A search over crystals that contain tantalum for a given density of states near the Fermi level

Using vdW-DF in SIESTA 5.4.2, the density of states near the Fermi level of 14 crystals that contain tantalum is calculated one at a time until one comes to 0.68 states/eV per atom, within 0.03 states/eV per atom. The relaxation of the structures was done separately, with r2SCAN, before these calculations.

For every candidate the mean atomic mass is already available, as shown in the following table.

| candidate | mean atomic mass (u) |
|---|---|
| Ta3WMo2 (P4/mmm) | 153.10 |
| TaNbN2 (Pmma) | 75.47 |
| TiTaNbC3 (P3m1) | 59.63 |
| Ta6Nb (R-3) | 168.37 |
| TaNbVC3 (P3m1) | 60.14 |
| TaSiC2 (Pmm2) | 58.26 |
| HfTaNbC3 (P3m1) | 81.40 |
| Ta3AgPtW3 (Pmmm) | 174.66 |
| TaIr2Mo5 (P-4m2) | 130.64 |
| Ta3Nb2C5 (C2/m) | 78.87 |
| Ta2Ag (Cmmm) | 156.59 |
| TaRuN (P4/nmm) | 98.68 |
| TaNb2N3 (P-3m1) | 68.13 |
| TaNbMoC3 (P3m1) | 67.64 |

Among crystals that contain tantalum, a higher mean atomic mass has mostly gone with a higher density of states near the Fermi level in earlier results. That helped decide which candidate to try.

1. First came TaNbN2. Its density of states near the Fermi level came out at 0.18 states/eV per atom.
2. That is too low, so the next candidate has a higher mean atomic mass: TaIr2Mo5, with 130.64 u. It gave 1.12 states/eV per atom.
3. The linear estimate from the last two results is a mean atomic mass of about 104.82 u. The remaining candidate nearest to that is TaRuN, at 98.68 u, and it gave 0.67 states/eV per atom.

Since that is close enough to 0.68 states/eV per atom, this crystal is the one the search was meant to find, and the search ends after three runs.